### Finding the pressure that gives Al2CdS4 (I-4) its wanted maximum zone-centre phonon frequency without LO shift

Calculations with PBEsol in Quantum ESPRESSO tell us at which pressure the maximum zone-centre phonon frequency without LO shift of Al2CdS4 (I-4) equals 498.00 cm⁻¹ within 3.00 cm⁻¹. Only the settings 0, 2, 4 and 6 GPa are available for a run, and the search stays within them.

A first run at 0 GPa returns 444.97 cm⁻¹. The search starts at the end of the available range, but the value there is too low. As a result, every remaining candidate lies on one side, and 4 GPa comes next. It yields 481.37 cm⁻¹. A straight line through the last two runs reaches the target at about 5.8 GPa. The nearest available setting is 6 GPa, and it gives 496.54 cm⁻¹. This lies within the tolerance, so the search stops after three runs.